### Matching a wanted defect formation energy within a set of sulfur vacancies

The question is which of 10 sulfur vacancies has a defect formation energy of 1.38 eV, within 0.10 eV. We calculate the defect formation energy one candidate at a time, with LDA in GPAW 26.7.0. The table below gives the maximum shift of a host atom of the candidates, as found in earlier calculations.

<table>
<tr><th>candidate</th><th>crystal structure</th><th>defect</th><th>max. shift of a host atom (Å)</th></tr>
<tr><td>AlGa2InS6</td><td>R3</td><td>S vacancy (site 2 of 2), cell of 29 atoms</td><td>1.0</td></tr>
<tr><td>SiGe3Se4S4</td><td>P1</td><td>S vacancy (site 4 of 4), cell of 35 atoms</td><td>0.6</td></tr>
<tr><td>ZrSiS</td><td>P4/nmm</td><td>S vacancy, cell of 23 atoms</td><td>0.0</td></tr>
<tr><td>NbWS4</td><td>–</td><td>S vacancy (next to 2 Nb and 1 W), sheet, cell of 35 atoms</td><td>0.1</td></tr>
<tr><td>Ge2TeS</td><td>Cm</td><td>S vacancy, cell of 35 atoms</td><td>0.3</td></tr>
<tr><td>HfSeS</td><td>–</td><td>S vacancy, sheet, cell of 35 atoms</td><td>0.4</td></tr>
<tr><td>Li2S</td><td>antifluorite</td><td>S vacancy, cell of 47 atoms</td><td>0.0</td></tr>
<tr><td>Zn2Cd2SeS3</td><td>Pmm2</td><td>S vacancy (next to 2 Cd and 2 Zn), cell of 31 atoms</td><td>0.6</td></tr>
<tr><td>MoS2</td><td>–</td><td>S vacancy, sheet, cell of 35 atoms</td><td>0.1</td></tr>
<tr><td>ZrS2</td><td>–</td><td>S vacancy, sheet, cell of 35 atoms</td><td>0.4</td></tr>
</table>

In earlier results for sulfur vacancies, the maximum shift of a host atom and the defect formation energy mostly move in opposite directions: a larger maximum shift of a host atom tends to come with a lower defect formation energy. This informs which candidate we take.

We start with the S vacancy in Ge2TeS, which gives 2.43 eV.

That is too high, so we turn to a crystal with a larger maximum shift of a host atom: the S vacancy in SiGe3Se4S4, whose maximum shift of a host atom is 0.6 Å. It gives 1.40 eV.

That matches the target of 1.38 eV, so this crystal is the one sought.